Finding the thickness of a film with (001) faces at which YN (rock salt) reached a chosen band gap

Our goal was a band gap of 0.23 eV, within 0.02 eV, for YN (rock salt). The question was which thickness of a film with (001) faces gave this, and we found out by calculation with PBE in FLEUR MaX-R8.1. All structures had been relaxed with PBEsol before we ran the calculations described here. We restricted ourselves to 4.9, 7.3, 9.7 and 12.1 Å, because no calculations could be carried out at any other setting.

At 7.3 Å, the first calculation gave 0.30 eV. The value was above the target, but a single run did not show the direction to move in. We tried 9.7 Å next and got 0.23 eV. Since this was close enough to the target of 0.23 eV, no further runs were needed.